## Selecting one of the films with (11-20) faces by surface energy

This section searches 14 films with (11-20) faces for one with a surface energy of 0.92 J/m² within 0.10 J/m². Each candidate's surface energy is calculated in turn with PBEsol, using VASP.

The mean nearest-neighbour distance of each candidate is known from earlier calculations and is listed below.

```
candidate         crystal structure   film  mean nearest-neighbour distance (Å)
Zn2AsI(11-20)                  P3m1  4.2 Å                                2.415
AlIn2Sb2P(11-20)               P3m1  4.4 Å                                2.559
Ba2TlPCl2(11-20)              P-6m2  4.4 Å                                2.979
Ga5As2P3(11-20)                 R3m  5.9 Å                                2.368
CoCuSn2(11-20)                P-3m1  6.0 Å                                2.524
CdGeP2(11-20)                   R3m  8.0 Å                                2.332
TaNbCN(11-20)                  R-3m  7.8 Å                                2.102
WMoN2(11-20)                   P3m1  4.4 Å                                1.956
YScIn2N4(11-20)                R-3m  8.3 Å                                2.214
Al2O3(11-20)                    R3m  6.0 Å                                1.781
Li(11-20)                      R-3m  6.1 Å                                2.964
Mg3P2(11-20)                  P-3m1  6.2 Å                                2.551
NbVC2(11-20)                  P-6m2  9.1 Å                                1.973
Co2NiSi6(11-20)               P-3m1  5.6 Å                                2.283
```

In earlier work on films with (11-20) faces, those with a larger mean nearest-neighbour distance were mostly found to have a lower surface energy. Candidates are picked with this in mind.

The first candidate is NbVC2(11-20), whose surface energy comes out at 3.19 J/m².

Since the result is above the target, Li(11-20) is chosen next for its larger mean nearest-neighbour distance of 2.964 Å. Its result is 0.50 J/m².

With the value below the target, a candidate with a smaller mean nearest-neighbour distance is needed, and AlIn2Sb2P(11-20) (2.559 Å) gives 0.35 J/m².

AlIn2Sb2P(11-20) does not follow the expected trend: its result is further from the target. The mean nearest-neighbour distance alone is therefore not a reliable guide, and the search carries on. Since the result is below the target, Ga5As2P3(11-20) is chosen next for its smaller mean nearest-neighbour distance of 2.368 Å. Its result is 0.83 J/m².

With this the search is complete after four runs: this is the crystal required.